The task was to determine the strain along a shortest lattice vector under uniaxial stress that brings the minimum direct gap of Pt3SnSe6S2 (single layer) to 1.296 eV within 0.010 eV. I used RPBE in GPAW 26.7.0 for this. Before these calculations, the structures were relaxed with PBE. The calculations can only be carried out at -1.6, -0.8, 0, +0.8 and +1.6 %, so the answer is limited to these settings.

I began at +0.8 %, which gave 1.253 eV. Since the value was too low and the direction was not yet known, I made a second run at -0.8 %, obtaining 1.157 eV.

On a straight line through the two latest runs, the target falls at about +1.52 %. The run at +1.6 %, the closest available, gave 1.295 eV. As this is within the tolerance, no further runs were needed. The search took three runs in total.